Target: a formation energy of -0.4914 eV/atom, within 0.1000 eV/atom, from a pool of 14 crystals that contain tungsten. Each run covers one candidate, using PW91 in SIESTA.

The table below lists the mean atomic mass of each candidate, which is already known.

| candidate | mean atomic mass (u) |
|---|---|
| TiTa2WO8 (Pm) | 60.1 |
| W3Mo (P2/m) | 161.9 |
| WMoO6 (P4mm) | 47.0 |
| Ta2PtW (P4/mmm) | 185.2 |
| HfWO5 (I4mm) | 63.2 |
| TiV2WO8 (Pm) | 38.5 |
| RbW3 (Fm-3m) | 159.2 |
| Ta2NbWS8 (P2/m) | 74.6 |
| Ta2NbWO8 (P2/m) | 63.9 |
| WSi (CsCl type) | 106.0 |
| ReW3 (P2/m) | 184.4 |
| WMo (CsCl type) | 139.9 |
| Ta2NbWSe8 (P2/m) | 105.9 |
| Ta3WO8 (Pmmm) | 71.2 |

The choice is guided by earlier results for crystals that contain tungsten: where the mean atomic mass is higher, the formation energy is mostly higher as well.

For WSi, the first candidate, the result is 0.1790 eV/atom.

With the result too high, we turn to Ta2NbWS8, which has a lower mean atomic mass (74.6 u). Result: -0.8714 eV/atom.

Too low. Moving to a higher mean atomic mass, we try Ta2NbWSe8 (105.9 u) and get -0.4936 eV/atom.

That matches the target of -0.4914 eV/atom, and the search among crystals stops here.